Among 9 crystals of space group R-3, which one reaches an electronic permittivity of 3.36, to within 0.05? Candidates are calculated one by one with r2SCAN in the unnamed plane-wave code. The following table shows the band gap of the candidates, as obtained in earlier calculations.

| candidate | band gap (eV) |
|---|---|
| LiBiO3 | 1.7 |
| NaNbO3 | 4.6 |
| LiNbO3 | 4.4 |
| RbAsF6 | 6.6 |
| KNbO3 | 4.4 |
| MgGeO3 | 4.9 |
| BaTiO3 | 4.0 |
| NbGaCl6 | 1.4 |
| CdSnO3 | 1.8 |

Among crystals of space group R-3, the band gap and the electronic permittivity have mostly moved in opposite directions in earlier results: where the band gap is larger, the electronic permittivity is usually lower. The search uses this as a guide.

I start with LiBiO3, which gives 4.48. Above target. The next choice is LiNbO3, with a larger band gap of 4.4 eV, giving 4.15. That is too high, so the next candidate should have a larger band gap: RbAsF6, with 6.6 eV. It gives 1.97. The last two results, on a straight line, call for a band gap near 5.2 eV. MgGeO3 comes closest with 4.9 eV and gives 3.38. That matches the target of 3.36, and the search stops after four runs.